## Screening of crystals that contain scandium for a target band gap

It is to be found which of 13 crystals that contain scandium reaches a band gap of 1.8 eV to within 0.2 eV. For this, r2SCAN calculations in VASP are run on one candidate at a time. Earlier calculations provide the volume per atom of every candidate, as shown below.

```
candidate    structure  volume per atom (Å³)
Sc2Al2In3N7        R3m                11.077
YSc3Sb4           R-3m                26.619
Sc2AlIn3N6          Pm                11.580
YSc2N3          I4/mmm                12.636
LuScSi2O7         C2/c                12.102
Sc2ZnGeO6        P-6m2                11.367
ScTe          P6_3/mmc                25.496
BaSc2SnO6       P4/mmm                13.651
Sc8TeSe7          C2/m                21.159
YSc2AlO6            R3                11.271
Sc2Ni2Sn        P4/mbm                16.915
ScGaO3             R-3                10.794
YScGa2N4           I-4                13.688
```

For crystals that contain scandium, it is known from earlier results that a larger volume per atom mostly goes with a smaller band gap. Candidates are chosen with this in mind.

A first calculation was made for LuScSi2O7, giving 5.0 eV.

The last result lies above the target, which points to a crystal with a larger volume per atom. Sc8TeSe7, at 21.159 Å³, produces 0.0 eV.

Drawing a straight line through the last two results gives a volume per atom of about 17.898 Å³ for the target. Among those left, Sc2Ni2Sn (16.915 Å³) is nearest, and it yielded 0.0 eV.

Since the result was too low, YSc2N3 was chosen next for its smaller volume per atom of 12.636 Å³. A value of 0.4 eV was obtained.

The search has been concluded without a match. On the basis of the results obtained so far and the rule used to guide the search, the wanted crystal is expected to have a volume per atom between 12.102 Å³ and 12.636 Å³, but none of the untried candidates falls in that range. The closest result, 0.4 eV, was obtained for YSc2N3.